# Finding the share of Ca replaced by Sr that gives Ca4Al6O13 (I-43m) the wanted density

Task: find the share of Ca replaced by Sr at which the density of Ca4Al6O13 (I-43m) reaches 2.5 g/cm³, within 0.1 g/cm³. We answer this with SevenNet-l3i5 calculations in SevenNet. Pick the setting from this list: 0, 25, 50, 75 and 100 %. Other values cannot be run.

The search starts at 75 %, with a result of 3.0 g/cm³. The result is above the target. To find the direction, we run at 50 %. This gives 2.8 g/cm³. The result moved toward the target but did not reach it. So we go on to 0 % and get 2.5 g/cm³. This is within the tolerance, so the search ends.